**A target mean nearest-neighbour distance among crystals that contain germanium**

So here's the problem: of 16 crystals that contain germanium, which one has a mean nearest-neighbour distance of 2.02 Å, to within 0.03 Å? We'll compute the mean nearest-neighbour distance one candidate at a time, with rev-vdW-DF2 in VASP 6.6.1. The mean atomic mass of every candidate is known in advance, so here it is.

| candidate | mean atomic mass (u) |
|---|---|
| Zn2GePbO4 (P4mm) | 59 |
| GeH2 (P2_12_12_1) | 25 |
| Ge3SnS4 (Pm) | 58 |
| GeC (WC type) | 42 |
| Sc2GeSe (R-3m) | 60 |
| Si5Ge3Sn3C5 (P3m1) | 48 |
| TaGeSnC (P3m1) | 96 |
| Ge4Se3S (Cmc2_1) | 70 |
| CuGe2Pb3O6 (P4mm) | 77 |
| Ta3Ge2Pb3C4 (P3m1) | 113 |
| SiGe2C (P-6m2) | 46 |
| CuGe2SnTe5 (P3m1) | 107 |
| Ga2Ge2Se5 (P-3m1) | 76 |
| ZnGeO2 (P4/nmm) | 43 |
| GePbSeC (P3m1) | 93 |
| GeSnSb4Te8 (P2/m) | 121 |

Earlier results for crystals that contain germanium show that those with a higher mean atomic mass mostly have a larger mean nearest-neighbour distance. That gives us a way to choose the next candidate. First we calculate TaGeSnC. The result is 2.28 Å. Since that's too high, we look for a lower mean atomic mass. For Ga2Ge2Se5 the mean atomic mass is 76 u, and the result is 2.65 Å. The rule of thumb doesn't hold for Ga2Ge2Se5: the result got further from the target, so other things matter besides the mean atomic mass. Since that's too high, we look for a lower mean atomic mass. For GeH2 the mean atomic mass is 25 u, and the result is 1.67 Å. Using a straight line through the two latest results, we'd want a mean atomic mass of about 43 u. Among those left, ZnGeO2 is nearest at 43 u, and its result is 2.02 Å. That is within the tolerance, so this crystal is the one we were looking for, found after four runs.